Finding the strain along [001] under uniaxial stress that gives Sn (diamond) the mean nearest-neighbour distance we want

Suppose we want the mean nearest-neighbour distance of Sn (diamond) to be 2.8618 Å, give or take 0.0005 Å. What strain along [001] under uniaxial stress is needed? Calculations with PBE+D3(BJ), using CP2K, will tell us. Each calculation has to use one of the settings listed here: -1.6, -0.8, 0, +0.8 and +1.6 %.

A first run at -1.6 % returns 2.8541 Å.

With the value currently too low, we can use the fact that stretching a crystal usually moves its atoms apart. This points us to 0 %, which gives 2.8590 Å.

Using a linear estimate based on the last two runs, the target should lie at about +0.91 %. We try +0.8 %, the nearest available setting, which gives 2.8618 Å.

That is close enough to the target of 2.8618 Å, and we can stop.